The task is to find which of 15 sheets that contain bismuth has an ionisation energy of 7.4 eV, within 0.1 eV. The ionisation energy is calculated for one candidate at a time with HSE06@PBE in GPAW 26.7.0. The calculations were performed on structures previously relaxed with PBE+D3(BJ).

Values of band gap for each candidate, from earlier calculations, are listed below.

```
candidate                                  form  band gap (eV)
LaBiS2O                                2 layers            1.0
LiBiBr4                                2 layers            3.3
Bi2S2O                             single layer            1.2
BiSb3Te2Se4                            2 layers            0.8
Bi3SbTe6                           single layer            1.4
BiBr3                              single layer            3.8
BiSbS2I2                               2 layers            2.3
CdBiClO2                               2 layers            4.1
YBiI6                              single layer            3.9
BiSb3Te5Se                             2 layers            0.6
InBi2SbTe3Se3                          2 layers            0.7
BiSbTe3        turned 180°, Te over a deeper Te            0.8
Bi2Te3                     parallel, Te over Bi            1.0
Bi4TeSe5                               2 layers            0.9
Bi5SbTe9                           single layer            1.4
```

For sheets that contain bismuth, earlier results indicate that a larger band gap mostly goes with a higher ionisation energy. The next candidate is chosen on this basis.

LaBiS2O is calculated first and gives 5.4 eV.

Since the value is below the target, LiBiBr4 is chosen next for its larger band gap of 3.3 eV. It yields 7.5 eV.

The crystal therefore matches the target, and no further candidates are needed.